Question: which biaxial strain in the (0001) plane gives GaS (P6_3/mmc) a minimum direct gap of 1.059 eV, to within 0.050 eV? Runs with FLEUR at the LDA level settle it. The geometries come from an earlier PBE+D3(BJ) relaxation. We can run at 0, +1.5, +3 and +4.5 % and at no other setting.

At 0 %, the starting value is 1.417 eV. Since the first run was already at an end of the range and came out too high, all remaining settings lie on one side. +1.5 % is next and gives 1.068 eV. The target, 1.059 eV, is met within tolerance, and the search ends.